Target lattice parameter b for GeSnTeSe (Pm): search over pressure

This search targets a lattice parameter b of 4.1139 Å, within 0.0020 Å, for GeSnTeSe (Pm), varying the pressure. All runs use LDA in SIESTA 5.4.2. Runs can be performed at 0, 0.5, 1 and 1.5 GPa, and at no other setting.

The search starts at 0 GPa, with a result of 4.1342 Å. It is known that pressure usually shortens the lattice parameters. As the value was too high, the search moved to 0.5 GPa, and the result was 4.1245 Å. A straight line through the last two runs reaches the target at about 1.05 GPa. The nearest available setting is 1 GPa, which gives 4.1136 Å. This meets the target within the tolerance. In total, three runs were needed.

The runs described above are given in the table below in chronological order.

```
pressure (GPa)   b (Å)
0               4.1342
0.5             4.1245
1               4.1136
```